Target band gap among crystals that contain indium

Which of 13 crystals that contain indium has a band gap of 1.714 eV, within 0.040 eV? I calculate the band gap with r2SCAN+rVV10 in VASP 6.6.1, one candidate at a time. I list below the formation energy of each candidate, as known from earlier calculations.

| candidate | structure | formation energy (eV/atom) |
|---|---|---|
| YGaInN3 | Imm2 | -0.72 |
| Na2InPb | F-43m | -0.18 |
| AlGaIn2Sb4 | P-42m | -0.19 |
| In8TeSe6S | P3m1 | -0.62 |
| InNiSn | half-Heusler | -0.23 |
| In4Te3S3 | C2/m | -0.51 |
| InB2P3 | Fmm2 | 0.12 |
| In2CS | R3m | 0.08 |
| InAs | wurtzite | -0.35 |
| InB5P3N3 | Amm2 | 0.05 |
| InGe2SbSe5 | R3m | -0.33 |
| Sc3Al2InN6 | C2 | -1.55 |
| GaInSe3 | R3m | -0.67 |

In earlier results for crystals that contain indium, the band gap mostly falls as the formation energy rises, so a higher formation energy points to a smaller band gap. I picked candidates on that basis. For In8TeSe6S, the first candidate, I get 0.678 eV. Too low, so next comes Sc3Al2InN6 with a lower formation energy of -1.55 eV/atom, giving 1.709 eV. This is the crystal I was looking for.